### Matching a target elastic constant C44 within crystals that contain phosphorus

Sought is a crystal among 13 crystals that contain phosphorus whose elastic constant C44 lies within 2 GPa of 15 GPa. Calculations use PET-OMat-S in UPET 0.3.1, one candidate after another.

Given data: the formation energy of every candidate, taken from earlier calculations.

```
candidate,structure,formation energy (eV/atom)
Si3P4,P6_3/m,0.067
TiTa3P4,Pm-3m,-0.597
MgGeAsP,R3m,-0.121
Al3GaB2P6,P31m,-0.345
GaAlP2,P-4m2,-0.525
Sn3P4,P6_3/m,0.234
In2SbP,R-3m,0.022
AlGa2P2N,I-4m2,-0.344
In3AsP2,P-4m2,-0.227
Al5InP6,P3m1,-0.543
Al3Ga3Sb5P,P3m1,-0.153
Al3In2P5,R3m,-0.443
AlGa5As2P4,P3m1,-0.259
```

To choose the next candidate, use the trend seen earlier for crystals that contain phosphorus: those with a higher formation energy mostly have a lower elastic constant C44.

For MgGeAsP, the first candidate, the calculation gives 21 GPa. That is too high, so a crystal with a higher formation energy comes next: Si3P4, with a formation energy of 0.067 eV/atom. It gives 34 GPa. Contrary to expectation, the value for Si3P4 lies further from the target. Clearly more than formation energy matters, so the search goes on. To bring the value down, Sn3P4 is taken next, since its formation energy is higher (0.234 eV/atom). The result is 15 GPa. The search therefore ends here, after three runs, with the crystal that reaches 15 GPa.